Target: a strain normal to the plane of −1.14 % for Cu2ZnSnSe4 (I-4), within 0.30 %. The setting varied is biaxial strain in the (001) plane, and the strain normal to the plane is calculated with PBEsol using VASP 6.6.1. Runs are available only at -2, -1, +1 and +2 %.

First, at −1 %: 1.28 %.
The value so far is too high. Since a crystal that is stretched in a plane usually gets thinner across it, the next run moves to +2 %, which gives −2.58 %.
From the last two points, a linear estimate places the target at about +0.9 %. The run at +1 %, the closest setting, returns −1.28 %.
This lies within tolerance of the target of −1.14 %, and the search ends after three runs.